**Matching a required bulk modulus within a set of crystals that contain yttrium**

Which of 12 crystals that contain yttrium has a bulk modulus of 150.2 GPa, within 4.0 GPa? Candidates were calculated one at a time using HSE06 in the unnamed plane-wave code. From earlier calculations, the formation energy was available for every candidate:

| candidate | structure | formation energy (eV/atom) |
|---|---|---|
| Y2Se3 | P-3m1 | -2.014 |
| CaYFe2O5 | P4/mmm | -2.401 |
| Y3Mg2In | P-3m1 | -0.345 |
| Y3Zn2Ag | P4/mmm | -0.384 |
| Y2TaP3O | Immm | -1.510 |
| Y3Mg2Sn | P-3m1 | -0.415 |
| YScCO | P6_3mc | -1.959 |
| Y2TaAs3O | Immm | -1.425 |
| Y3MgO | Pm-3m | -1.251 |
| Y3Zn2Cu | P4/mmm | -0.343 |
| Y3Zn2Au | P4/mmm | -0.571 |
| YInCO | P6_3mc | -1.221 |

For crystals that contain yttrium, earlier results indicated that the bulk modulus was mostly lower where the formation energy was higher. The search made use of this.

The initial candidate, Y2TaAs3O, yielded a bulk modulus of 110.1 GPa. The value was below the target. Y2Se3 followed, with a lower formation energy of -2.014 eV/atom, and yielded 59.4 GPa. For Y2Se3, the value went the wrong way despite the formation energy. Other factors evidently played a part, and the search went on. With the result too low, the search moved to a lower formation energy: CaYFe2O5 (-2.401 eV/atom), which gave 149.1 GPa. This crystal satisfied the criterion, and the search was closed.